We search for the pressure that brings the maximum zone-centre phonon frequency without LO shift of SnSiO4 (Cmmm) to 949.19 cm⁻¹ ± 2.00 cm⁻¹. All runs use rigid-ion Morse in LAMMPS 22 Jul 2025. The choice of setting is limited to 0, 2, 4 and 8 GPa.

We start at 0 GPa. The result is 938.83 cm⁻¹. The search started at an end of the range. That result is too low. The remaining settings all lie on one side. We run 2 GPa next and obtain 949.20 cm⁻¹. At 2 GPa, the result of 949.20 cm⁻¹ lies within tolerance of the target. The search ends here.